Which biaxial strain in the (0001) plane gives ZnO (wurtzite) a mean nearest-neighbour distance of 1.984 Å, to within 0.002 Å? Runs with PBEsol in VASP settle the question. You can run the calculation only at 0, +1.5, +3 and +4.5 %.

The search begins at 0 %, which gives 1.973 Å. So far the result is too low. We know that stretching a crystal usually moves its atoms apart. This tells us which side to search, and the next run uses +3 %, which gives 1.996 Å. Drawing a straight line through the last two results puts the target near +1.4 %. The run at +1.5 %, the nearest setting, gives 1.985 Å. With this result the search is complete.